For GaCuSe2 (chalcopyrite), the pressure depends on biaxial strain in the plane normal to [001]. The aim is a value of -0.8 GPa, within 0.1 GPa. The calculations are done with PBEsol in the unnamed plane-wave code. The settings at which a calculation may be performed are restricted to +0.75, +1.5, +2.25 and +3 %.

The first result is -1.6 GPa. It comes from the run at +3 %.

So far the result was too low. It is known that stretching a crystal lowers the pressure in it. That pointed to +2.25 % as the next setting. The run gave -1.2 GPa.

A linear estimate puts the target near +1.50 %. The nearest setting available is +1.5 %. There the result is -0.8 GPa.

This is within the tolerance. The search ends here.

Here are all the runs described above. They are listed in the order they were made.

```json
[
  {"strain (%)": 3, "pressure (GPa)": -1.6},
  {"strain (%)": 2.25, "pressure (GPa)": -1.2},
  {"strain (%)": 1.5, "pressure (GPa)": -0.8}
]
```